At which strain along [0001] under uniaxial stress does the density of AlAgO2 (P6_3/mmc) come to 6.360 g/cm³, within 0.009 g/cm³? This is answered with calculations using LDA in SIESTA. The choice is limited to 0, +1, +2 and +3 %, because runs were possible only at these settings.

The search begins at +3 %, and the result there is 6.341 g/cm³. Up to this point the value was too low. It is known that stretching a crystal usually lowers its density, so the search moved to +2 % and obtained 6.385 g/cm³. The neighbouring settings +2 % and +3 % gave results on either side of 6.360 g/cm³, but neither came within the tolerance. The closer of the two was +3 %, with 6.341 g/cm³. A straight line between the two results reaches 6.360 g/cm³ at about +2.6 %.